To find a crystal among 11 crystals of space group P-3m1 with an elastic constant C33 of 517 GPa (within 10 GPa), I calculated candidates one at a time using PET-MAD-S 1.6 in UPET 0.3.1. Based on earlier calculations, the candidates have the following mean nearest-neighbour distance:

| candidate | mean nearest-neighbour distance (Å) |
|---|---|
| Cd3P2 | 2.68 |
| InAuPd2 | 2.76 |
| ScTaP2 | 2.56 |
| Cd2PbSe3 | 2.89 |
| Y2GaInSe6 | 2.76 |
| Be2HgP2 | 2.34 |
| Cd2PbSe2S | 2.85 |
| YAl2N3 | 2.14 |
| KAgI2 | 3.20 |
| Ta5MoC6 | 2.22 |
| LiCu3Sn2 | 2.52 |

To pick the next candidate, it helps that earlier results for crystals of space group P-3m1 show the elastic constant C33 mostly falling as the mean nearest-neighbour distance rises: a larger mean nearest-neighbour distance tends to mean a lower elastic constant C33.

Starting with Cd2PbSe2S, the result is 97 GPa.

With the last result too low, YAl2N3 follows (mean nearest-neighbour distance 2.14 Å, which is smaller), and it gives 512 GPa.

Close enough: this is the crystal that was wanted.